We search 11 crystals that contain zinc for a crystal whose longitudinal speed of sound is 4.74 km/s to within 0.08 km/s. Each candidate is calculated separately with PBEsol, using VASP.

The mean nearest-neighbour distance of each candidate is known from earlier calculations and is listed in the table below.

```json
[
  {"candidate": "ZnGa2Se4", "structure": "I-4", "mean nearest-neighbour distance (Å)": 2.427},
  {"candidate": "ZnIn2Te4", "structure": "I-4", "mean nearest-neighbour distance (Å)": 2.696},
  {"candidate": "Zn2CdHgTe4", "structure": "P-42m", "mean nearest-neighbour distance (Å)": 2.685},
  {"candidate": "Sc3Zn2GaO8", "structure": "R-3m", "mean nearest-neighbour distance (Å)": 2.018},
  {"candidate": "MgZn2TeS2", "structure": "P3m1", "mean nearest-neighbour distance (Å)": 2.412},
  {"candidate": "ZnSnP2", "structure": "I-42d", "mean nearest-neighbour distance (Å)": 2.401},
  {"candidate": "ZnOsO4", "structure": "P2/c", "mean nearest-neighbour distance (Å)": 1.903},
  {"candidate": "ZnAg", "structure": "WC type", "mean nearest-neighbour distance (Å)": 2.729},
  {"candidate": "CaZnAsF", "structure": "P4/nmm", "mean nearest-neighbour distance (Å)": 2.442},
  {"candidate": "MgZn2BeTe4", "structure": "P3m1", "mean nearest-neighbour distance (Å)": 2.578},
  {"candidate": "Sc2ZnPd", "structure": "Heusler", "mean nearest-neighbour distance (Å)": 2.846}
]
```

We can use a trend from earlier results for crystals that contain zinc: those with a larger mean nearest-neighbour distance mostly show a lower longitudinal speed of sound.

We start with ZnIn2Te4, which gives 2.97 km/s. This is too low, so we move to a crystal with a smaller mean nearest-neighbour distance: ZnSnP2, with 2.401 Å. It gives 5.27 km/s. From a straight line through the two most recent results, the target corresponds to a mean nearest-neighbour distance of about 2.469 Å. The closest remaining crystal is CaZnAsF (2.442 Å), with a result of 4.74 km/s. With this result inside the tolerance, the search stops here, after three runs.